This search goes through 14 crystals of space group P-3m1, calculating the maximum zone-centre phonon frequency without LO shift of each in turn with PBEsol in the unnamed plane-wave code, until one reaches 621 cm⁻¹ within 20 cm⁻¹.

Listed below is the volume per atom for each candidate, taken from earlier calculations.

```json
[
  {"candidate": "Mg2SnO4", "volume per atom (Å³)": 12.056},
  {"candidate": "CuPdSn2", "volume per atom (Å³)": 18.990},
  {"candidate": "Ta2MoC3", "volume per atom (Å³)": 10.680},
  {"candidate": "Sr2MnPbO6", "volume per atom (Å³)": 14.718},
  {"candidate": "Ag2AuSn", "volume per atom (Å³)": 18.766},
  {"candidate": "HfTaC2", "volume per atom (Å³)": 12.186},
  {"candidate": "Ba2TiMnSe6", "volume per atom (Å³)": 24.161},
  {"candidate": "KTiS2", "volume per atom (Å³)": 19.905},
  {"candidate": "Cs3Bi2Br9", "volume per atom (Å³)": 37.987},
  {"candidate": "TiCrSb2", "volume per atom (Å³)": 20.236},
  {"candidate": "AgPtBi2", "volume per atom (Å³)": 23.845},
  {"candidate": "Al3Ru2", "volume per atom (Å³)": 15.240},
  {"candidate": "YGa2InO6", "volume per atom (Å³)": 11.912},
  {"candidate": "TaW2", "volume per atom (Å³)": 16.205}
]
```

Among crystals of space group P-3m1, earlier results show that a larger volume per atom mostly goes with a lower maximum zone-centre phonon frequency without LO shift, and the choice follows this. With Cs3Bi2Br9 as the starting point, the result is 188 cm⁻¹. Too low. Turning to a smaller volume per atom, the next candidate is AgPtBi2 (23.845 Å³), which gives 164 cm⁻¹. This time the rule fails: AgPtBi2 moves away from the target, so more than volume per atom is at play. The search proceeds. With the value too low, Ta2MoC3 is tried next for its smaller volume per atom of 10.680 Å³. Result: 679 cm⁻¹. Linear estimate: a volume per atom near 12.163 Å³. The closest remaining candidate is HfTaC2 at 12.186 Å³, which yields 644 cm⁻¹. Since the result exceeds the target, Sr2MnPbO6 follows, with a larger volume per atom of 14.718 Å³, and yields 616 cm⁻¹. The search ends here, after five runs: this crystal meets the target, 621 cm⁻¹.